## Biaxial strain in the (001) plane required for a given effective hole mass of MgZnSi2N4 (Pc)

The question is which biaxial strain in the (001) plane gives MgZnSi2N4 (Pc) an effective hole mass of 1.18 mₑ, allowing 0.01 mₑ. It is settled by PBE calculations in VASP. Of all possible settings, only -1, 0, +1 and +2 % are covered by calculations.

At 0 %, the starting point, the result is 1.15 mₑ. Since one run cannot show the direction, a second is made at +2 % after this low value. It returns 1.23 mₑ. The last two runs, joined by a straight line, point to roughly +0.8 %. +1 % is the closest setting available and yields 1.18 mₑ. The search is complete after three runs, since the result lies within the tolerance.